**A search over the pressure for a chosen minimum optical phonon frequency of NaMgAs (P4/nmm)**

Using PBEsol in VASP, we seek the pressure for which the minimum optical phonon frequency of NaMgAs (P4/nmm) comes to 89.82 cm⁻¹, allowing a tolerance of 0.10 cm⁻¹. Because the runs could be performed only at 0, 0.5, 1 and 2 GPa, the search for the wanted value is restricted to these settings.

A first calculation at 0 GPa gives 89.51 cm⁻¹. With the first run at a limit of the range and its value too low, the search could move in one direction only. It turned next to 1 GPa, and the result was 93.63 cm⁻¹. With the target bracketed by the runs at 0 GPa and 1 GPa, the next calculation at 0.5 GPa gives 89.78 cm⁻¹. The result falls within the tolerance, which ends the search after three runs. Interpolated between the calculated settings, the point giving exactly 89.82 cm⁻¹ lies at about 0.505 GPa.

All of these runs are collected in the following table in the order in which they were carried out.

```
pressure (GPa)  min. optical phonon at Γ (cm⁻¹)
0                                         89.51
1                                         93.63
0.5                                       89.78
```